### Searching among aluminium-doped crystals that contain oxygen for a given change in volume per atom

We have 11 aluminium-doped crystals that contain oxygen and want one with a change in volume per atom of −0.56 %, allowing 0.10 %. Calculations with PET-MAD-S 1.6 in UPET are made for one candidate at a time.

We start from values of distance to the site's neighbours that were already calculated for every candidate:

| candidate | crystal structure | defect | mean distance to neighbours (Å) |
|---|---|---|---|
| GaBiTeO6 | P312 | Al-doped, cell of 54 atoms | 1.917 |
| MgO | wurtzite | Al-doped, cell of 36 atoms | 1.804 |
| GaCuGe2O6 | R3 | Al-doped, cell of 40 atoms | 1.931 |
| SiGeSn2O8 | Imm2 | Al-doped, cell of 48 atoms | 1.921 |
| BaSnO3 | cubic perovskite | Al-doped, cell of 40 atoms | 1.989 |
| In2Ag3BiO6 | C2/m | Al-doped, cell of 36 atoms | 1.958 |
| GeSn3O8 | Pmmm | Al-doped, cell of 24 atoms | 1.964 |
| HfNbSi2O8 | I-4m2 | Al-doped, cell of 36 atoms | 1.724 |
| MgZn3CdO5 | R3m | Al-doped, cell of 40 atoms | 1.783 |
| CdSnO3 | R-3 | Al-doped, cell of 40 atoms | 2.048 |
| MgZn4CdO6 | P3m1 | Al-doped, cell of 36 atoms | 1.803 |

A useful guide comes from earlier results for aluminium-doped crystals that contain oxygen. Those with a larger distance to the site's neighbours mostly have a smaller change in volume per atom, so we pick candidates with this in mind.

Starting with Al-doped GaCuGe2O6, we obtain −0.80 %.

Too low, then, and so the next candidate should have a smaller distance to the site's neighbours. We take Al-doped GaBiTeO6 (1.917 Å) and find −0.53 %.

This crystal meets the requirement, which completes the search.